# Choosing the biaxial strain in the (001) plane that gives W2B (I4/mcm) its target density

Problem: at which biaxial strain in the (001) plane does the density of W2B (I4/mcm) reach 17.15 g/cm³, to within 0.04 g/cm³? This is answered by calculations with PBE in Quantum ESPRESSO. Only -3, -2, -1 and 0 % may be used as settings for the runs.

The first run, at -3 %, gives 17.39 g/cm³. The current result is too high. Given that stretching a crystal usually lowers its density, -1 % is the sensible next choice, and it yields 17.05 g/cm³. A linear estimate from the last two runs puts the target near -1.6 %. We take the closest setting, -2 %, and obtain 17.23 g/cm³. So no available setting reaches 17.15 g/cm³ within the tolerance: -2 % and -1 % are neighbours whose results lie on either side of it. We settle on -2 %, the closer of the two, with 17.23 g/cm³. By linear interpolation the target corresponds to about -1.6 %.